# Crystals of space group R32 with a desired band gap

Using VASP 6.6.1 with SCAN, we screen 13 crystals of space group R32 one by one for a band gap of 4.8 eV within 0.2 eV. Each candidate's formation energy, taken from earlier calculations, is listed in the table.

```
candidate    formation energy (eV/atom)
TaV2N3                           −1.327
CaZrAl2O6                        −3.455
SiO2                             −3.047
YAlO3                            −3.480
LuYAl2O6                         −3.719
Mg3Zn3Se4O2                      −1.074
TaW2N3                           −0.510
Nb3Al2Mo3                        −0.242
ZrAl2PbO6                        −2.901
TaMo2N3                          −0.703
Zr2CdHgS6                        −1.164
BaZrAl2O6                        −3.257
SrZrAl2O6                        −3.391
```

Earlier results show that crystals of space group R32 with a higher formation energy mostly have a smaller band gap. The selection follows this trend.

We start with ZrAl2PbO6, whose band gap comes out as 2.5 eV.

To raise the result, the next candidate has a lower formation energy: LuYAl2O6 at −3.719 eV/atom, yielding 6.0 eV.

Joining the last two results by a straight line gives a formation energy of about −3.439 eV/atom for the target. CaZrAl2O6, with −3.455 eV/atom, is nearest and gives 4.2 eV.

A straight line through the last two results puts the target at a formation energy of about −3.543 eV/atom. Of the remaining candidates, YAlO3 (−3.480 eV/atom) comes nearest and gives 4.8 eV.

This crystal fulfils the requirement, and the search is complete after four runs.